Finding the pressure that gives MoAsBr (R3m) a set lattice parameter c

We sought the pressure at which the lattice parameter c of MoAsBr (R3m) reached 19.3894 Å to within 0.0200 Å, using r2SCAN+rVV10 calculations in VASP. Runs were possible only at 0, 0.5, 1 and 2 GPa.

Starting at 0 GPa, we obtained 19.8643 Å. The value was too high. Since pressure usually shortens the lattice parameters, the next run used 1 GPa, which gave 19.5952 Å. A straight line through the last two runs reached the target at about 1.76 GPa. The nearest available setting was 2 GPa, which gave 19.3816 Å. That result lay close enough to the target of 19.3894 Å, so no further runs were made.